For MnZnTeO (P3m1), the question is which biaxial strain in the (0001) plane brings the mean nearest-neighbour distance to 2.2029 Å within 0.0010 Å. Calculations with PBE in VASP 6.6.1 were used to find out. In practice, runs were possible at the following settings and no others: -2, -1, 0, +1 and +2 %.

I started at 0 %, which gives 2.1926 Å. It is known that stretching a crystal usually moves its atoms apart. As the result up to this point was too low, this pointed towards +2 %, which gave 2.2032 Å. As this falls within the tolerance, no further runs were needed.